**InN (wurtzite): shear modulus against share of In replaced by Al**

Runs with PBEsol in VASP are used to find the share of In replaced by Al at which InN (wurtzite) reaches a shear modulus of 80 GPa. A deviation of up to 3 GPa is accepted. The settings available for runs are 0, 25, 50, 75 and 100 %, and no others.

The first run, at 25 %, gives 64 GPa. This is too low. One run does not show which way to go. A second run at 0 % gives 54 GPa. The last two runs, joined by a straight line, hit the target near 65 %. The closest available setting is 75 %, which gives 94 GPa. Drawing a straight line through the last two results gives about 49 %. The nearest setting we can use is 50 %. There the value is 79 GPa. The tolerance is met, so the search ends. It took four runs in total.